# Mean nearest-neighbour distance of Ga2Au (antifluorite) as a function of biaxial strain in the (001) plane

Goal: find the biaxial strain in the (001) plane at which Ga2Au (antifluorite) has a mean nearest-neighbour distance of 2.679 Å, within 0.001 Å. We use PET-OMat-S calculations in UPET 0.3.1. The data set covers -1.5, 0, +1.5 and +3 % and no other settings.

First run: at 0 %, 2.683 Å. Because stretching a crystal usually moves its atoms apart, a value that is too high calls for a move to -1.5 %. The run with -1.5 % gives 2.679 Å. This matches the target of 2.679 Å within the tolerance. The search stops after two runs.